Determination of the strain along [1-100] under uniaxial stress at which NiO2 (CdI2 type) attains a given uniaxial stress

At what strain along [1-100] under uniaxial stress does the uniaxial stress of NiO2 (CdI2 type) come to -6.1 GPa? A result within 0.6 GPa is accepted, and each run is made with HSE06+D3 in VASP. Calculations can be carried out at the following settings only: -1.6, -0.8, +0.8 and +1.6 %.

At +1.6 %, the calculation yields 5.8 GPa. The next setting is fixed by the observation that more stretching needs more tensile stress. As the present value is too high, the run is made at +0.8 %. It gives 2.9 GPa. A straight-line estimate from the last two runs gives approximately -1.68 %. The nearest possible setting, -1.6 %, is taken, and a value of -6.0 GPa results. This is within the tolerance, and the search is ended.

For reference, every run is summarized below in the order of execution.

| strain (%) | uniaxial stress (GPa) |
|---|---|
| 1.6 | 5.8 |
| 0.8 | 2.9 |
| -1.6 | -6.0 |